Calculations with PBEsol in VASP are used to find the strain along [110] under uniaxial stress at which AlAs (zinc blende) attains a density of 3.746 g/cm³, to within 0.005 g/cm³. Runs can be carried out at -3, -1.5, 0, +1.5 and +3 %, and at no other setting.

The search begins at 0 %, where the result is 3.691 g/cm³.

The value obtained so far is too low. Since stretching a crystal usually lowers its density, the next run uses -3 %, which gives 3.749 g/cm³.

This satisfies the tolerance, which concludes the search.

Interpolation between the runs places a value of exactly 3.746 g/cm³ at about -2.84 %.